For Zr4Al3C6 (P6_3/mmc), which strain along [11-20] under uniaxial stress gives a volume per atom of 12.265 Å³, within 0.010 Å³? We answer this with calculations in VASP, using r2SCAN. Only the settings -1, 0, +1 and +2 % are available for calculation.

The search starts at 0 %. The result there is 12.335 Å³. So far the result is too high. Given that stretching a crystal usually gives it more volume, the setting on the side indicated is -1 %, and it yields 12.263 Å³. Since this is close enough to 12.265 Å³, the search ends at this point. Between the runs, the value should equal 12.265 Å³ exactly at about -0.97 %, by interpolation.